### Picking one of the crystals of space group P4/nmm by its volume per atom

The target was a volume per atom of 19.9 Å³, within 0.5 Å³, and the candidates were 11 crystals of space group P4/nmm. I calculated them one at a time with PBE in VASP 6.6.1.

The table below gives the known mean atomic mass of each candidate.

\begin{tabular}{lr}
\hline
candidate & mean atomic mass (u) \\
\hline
BiO & 112.49 \\
Co2Si & 48.65 \\
IrF & 105.61 \\
LaNbO & 82.61 \\
DyMgF & 68.60 \\
NaOs & 106.61 \\
PtSb2 & 146.20 \\
PdSbTe & 118.59 \\
Sn2Te & 121.67 \\
VSi2 & 35.70 \\
LaRuPO & 71.74 \\
\hline
\end{tabular}

Among crystals of space group P4/nmm, earlier results showed mean atomic mass and volume per atom mostly rising together: a higher mean atomic mass usually meant a larger volume per atom. This guided the choice.

I started with PdSbTe, which gave 25.0 Å³.

The result was above the target, so the next candidate needed a lower mean atomic mass. I chose LaNbO (82.61 u), which gave 18.2 Å³.

The result was below the target, so the next candidate needed a higher mean atomic mass. I chose IrF (105.61 u), which gave 13.7 Å³.

The step to IrF led away from the target, against expectation, so the mean atomic mass did not tell the whole story. The search continued. Since the value was too low, I went for BiO, with a higher mean atomic mass of 112.49 u. It came out at 20.2 Å³.

The result was within the tolerance, so the search among the crystals ended here after four runs.